I have 13 crystals that contain magnesium to choose from, and I want one with a minimum direct gap of 2.11 eV within 0.10 eV. I compute the minimum direct gap for one candidate at a time, with r2SCAN in GPAW.

Before choosing, I collected the formation energy of each candidate from earlier calculations, as shown in the following table.

```
candidate,structure,formation energy (eV/atom)
Mg2Ge3O8,C2/m,-2.20
MgCdHg2S4,Pmm2,-0.75
Mg3ZnSi2Sn2O12,P1,-2.42
Ba2MgWO6,Fm-3m,-2.99
Mg2TeS,P3m1,-1.30
MgTi2ZnO6,C2/c,-2.83
MgCd2HgS4,P3m1,-0.89
MgZn2CdS4,P3m1,-1.10
MgZnCd3Te4Se,C222,-0.69
Mg3Zn3Se5S,Cm,-1.16
MgZnO2,R3m,-2.23
MgZn2Se2S,P3m1,-0.89
Cs3MgBr5,I4/mcm,-2.07
```

Earlier results for crystals that contain magnesium show that those with a higher formation energy mostly have a smaller minimum direct gap, and I used this to guide my choice. First I calculated MgTi2ZnO6, and the minimum direct gap is 4.10 eV. Above target, so the next candidate is Mg2TeS, with a higher formation energy of -1.30 eV/atom. It gives 2.14 eV. This crystal meets the target of 2.11 eV, and I stopped the search here.